**Search for the pressure that gives CaMg3H8 (Immm) a target minimum direct gap**

At which pressure does the minimum direct gap of CaMg3H8 (Immm) come to 3.224 eV, within 0.008 eV? Calculations with PBE+D3(BJ), run in SIESTA, are used to answer this. The available settings are limited to 0, 1.5, 3, 4.5 and 6 GPa.

At 0 GPa, the first result is 3.372 eV. The result from the first run, made at one end of the settings, is too high. The search is thus confined to one side, and 3 GPa follows. The value obtained is 3.316 eV. The direction was right, the step too short. The next run, at 4.5 GPa, gives 3.268 eV. A straight line through the two latest results meets the target at about 5.9 GPa. The setting 6 GPa is taken as nearest and gives 3.219 eV. This result lies within the tolerance, so no further runs are needed. Total: four runs.